To find which of 13 films that contain silicon reaches an ionisation energy of 7.11 eV within 0.20 eV, the ionisation energy is calculated for one candidate after another with RPBE in VASP. All calculations start from structures previously relaxed with PBEsol. The band gap of each candidate is known from previous calculations:

```
candidate       crystal structure              film  band gap (eV)
SiGeSn(100)                  Ima2   6.2 Å, H-capped           1.28
Si3N4(0001)                P6_3/m             7.3 Å           1.93
BaSiN2(001)                  Cmce            11.3 Å           1.92
SiGeO4(001)                  P2_1            21.1 Å           2.76
SiGe(010)                    Imm2  19.4 Å, H-capped           0.43
Si5Ge(100)                  I-4m2   7.8 Å, H-capped           1.24
SiC(10-10)                 P6_3mc  10.7 Å, H-capped           2.59
ZrSiO4(100)                 I-4m2             3.7 Å           3.86
Ca4SiGe(101)               P4/mmm            16.4 Å           0.62
WSiO4(110)                 I4_1md             8.7 Å           0.40
Al4SiO8(001)                 C2/m            22.1 Å           2.74
ZnSiAs2(110)                I-42d             7.9 Å           0.58
SiGeSn2(11-20)                R3m   4.3 Å, H-capped           1.80
```

Among films that contain silicon, a larger band gap mostly goes with a higher ionisation energy, according to earlier results. The search uses this.

The search starts with BaSiN2(001), which gives 3.11 eV. The result falls short of the target. Next is a crystal with a larger band gap, ZrSiO4(100) (3.86 eV), which gives 7.18 eV. The target value 7.11 eV is met by this crystal, and the search stops.